## Choosing the biaxial strain in the (0001) plane that gives ZnBeTeSe (R3m) its target mean nearest-neighbour distance

Find the biaxial strain in the (0001) plane that brings the mean nearest-neighbour distance of ZnBeTeSe (R3m) to 2.3115 Å within 0.0020 Å. Calculations use PBEsol in ABINIT 10.8.3. Calculations can only be run at the following settings: -3, -2, -1 and 0 %.

A first calculation at 0 % yields 2.3246 Å. The current result is too high. Given that stretching a crystal usually moves its atoms apart, -2 % is the sensible next choice, and it yields 2.3084 Å. The target lies between the results at -2 % and 0 %, so we try -1 %, in between. It gives 2.3164 Å. Neither -2 % nor -1 % gives a result within the tolerance, although the target of 2.3115 Å lies between them and no setting exists in between. The closest result is that of -2 %, namely 2.3084 Å. A straight line through the two results meets the target at about -1.6 %.